# Density of ZnCdHgTe3 (Imm2) as a function of biaxial strain in the (001) plane, and where it meets the target

We want to know at which biaxial strain in the (001) plane the density of ZnCdHgTe3 (Imm2) comes to 6.75 g/cm³, give or take 0.01 g/cm³. The calculations were done with PBEsol in GPAW 26.7.0. Keep in mind that we can run it at -3, -1.5, 0, +1.5 and +3 %, and at no other setting.

Starting at +1.5 %, the result was 6.53 g/cm³. The value so far is too low. Since stretching a crystal usually lowers its density, the next setting belongs on the side that corrects this, so I tried 0 %, which gives 6.60 g/cm³. Going by a straight line through the last two points, the target should be reached near -3.2 %. The nearest available setting, -3 %, gave 6.75 g/cm³. That meets the target within the tolerance, so there was no need to go further. In all, the search used three runs.